The task is to find which of 11 crystals of three elements comes to an effective hole mass of 0.932 mₑ, allowing 0.040 mₑ. The candidates are calculated with LDA in CP2K, one at a time.

For each candidate, the minimum direct gap has been calculated before, and the values are given in the table below.

| candidate | structure | minimum direct gap (eV) |
|---|---|---|
| Al4AsP3 | I-42m | 1.44 |
| AlIn2N3 | Immm | 0.95 |
| MgSnO3 | R-3 | 3.00 |
| Pb7Bi4Se13 | C2/m | 0.34 |
| Al4GaAs5 | R3m | 1.30 |
| MgCd2S3 | P6_3mc | 1.40 |
| SnPbO3 | Amm2 | 2.27 |
| ZnGe2O3 | C2/m | 2.14 |
| ScGa5N6 | P3m1 | 2.12 |
| KLaTe2 | R-3m | 1.81 |
| MgPb2Se3 | P-3m1 | 0.36 |

For crystals of three elements, previous calculations suggest that a larger minimum direct gap usually goes together with a larger effective hole mass. The search made use of this trend. The first calculation is for MgSnO3 and gives 1.916 mₑ. The value is too high. The next choice is therefore MgCd2S3, which has a smaller minimum direct gap of 1.40 eV, and its result is 0.390 mₑ. A linear estimate points to a minimum direct gap of about 1.97 eV. Among the remaining crystals, ScGa5N6 is closest (2.12 eV). For it, 0.567 mₑ is found. Since the result is below the target, a crystal with a larger minimum direct gap is chosen next. This is SnPbO3, whose minimum direct gap is 2.27 eV, and it gives 0.954 mₑ. With this value inside the tolerance, this crystal is the one that was looked for.